The aim is the strain along [001] under uniaxial stress that brings the density of LuNi2 (cubic Laves) to 10.97 g/cm³, within 0.01 g/cm³. Calculations with PBE in GPAW 26.7.0 answer this. Runs exist for -1.6, -0.8, 0, +0.8 and +1.6 % and for no other setting.

At -0.8 %, the first run yields 10.95 g/cm³.

As stretching a crystal usually lowers its density and the result so far is too low, the search moves to -1.6 %, giving 10.97 g/cm³.

This lies within tolerance, so the search stops after two runs.